At which biaxial strain in the (11-20) plane does the Fermi velocity of LiTiS2 (P-3m1) come to 3.89 ×10⁵ m/s, within 0.01 ×10⁵ m/s? Calculations with PBEsol, run in FLEUR MaX-R8.1, are used to settle this. The available settings are -0.8, 0, +0.8 and +1.6 %, and runs at any other setting are not possible.

Starting at 0 %, the workflow obtains 3.93 ×10⁵ m/s.

As the result is too high and the direction of change is not yet known, the workflow tries -0.8 % next and obtains 3.96 ×10⁵ m/s.

The linear estimate from the last two runs is about +1.07 %. Taking the nearest available setting, +0.8 %, the calculation gives 3.88 ×10⁵ m/s.

This meets the target within the allowed tolerance, and the search ends with three runs in total.